Which of 10 crystals of three elements has a Debye temperature of 398.88 K, within 2.00 K? The Debye temperature is calculated for one candidate at a time with MEAM in LAMMPS 22 Jul 2025. For all candidates, the mean atomic mass is available before the search begins. The values are as follows.

| candidate | structure | mean atomic mass (u) |
|---|---|---|
| MnCo2Ni | Pmm2 | 58 |
| FeCo2Ni | P3m1 | 58 |
| Fe2CoNi2 | R-3m | 58 |
| MnCoNi6 | P4/mmm | 58 |
| MnFe3Ni8 | C2/m | 58 |
| MnFeNi2 | I-4m2 | 57 |
| MnCoNi6 | Pmm2 | 58 |
| CrFeNi2 | P4mm | 56 |
| MnFeCo2 | P4/mmm | 57 |
| MnCoNi6 | Amm2 | 58 |

The choice of candidates is guided by earlier results for crystals of three elements: there, a higher mean atomic mass mostly comes with a higher Debye temperature. For the first candidate, MnFeNi2, the calculation gives 403.29 K. The last result exceeds the target, so CrFeNi2 is calculated next, with a lower mean atomic mass of 56 u. It gives 398.58 K. That meets the target of 398.88 K within the tolerance, and the search stops after two runs.